# Finding the biaxial strain in the (001) plane that gives Y2Sc2AlInN6 (P2/m) a desired mean nearest-neighbour distance

The question addressed here is at which biaxial strain in the (001) plane the mean nearest-neighbour distance of Y2Sc2AlInN6 (P2/m) reaches 2.2150 Å, within 0.0020 Å, and it is answered by PBEsol calculations in VASP. Calculations are available only at -4.5, -3, -1.5 and 0 %, so the answer can be given only in terms of these settings.

At 0 %, the initial run produces 2.2584 Å. It is established that stretching a crystal usually moves its atoms apart. As the value found up to this point is too high, the search continued at -3 %, where the calculation gave 2.2294 Å. From a straight line through the last two results, the target should be reached at about -4.5 %, and the run at the nearest available setting, -4.5 %, yields 2.2142 Å. Since this agrees with the target of 2.2150 Å within the tolerance, no further runs are needed.

For reference, the table that follows lists every run discussed so far, arranged in the sequence in which it was performed.

| strain (%) | mean nearest-neighbour distance (Å) |
|---|---|
| 0 | 2.2584 |
| -3 | 2.2294 |
| -4.5 | 2.2142 |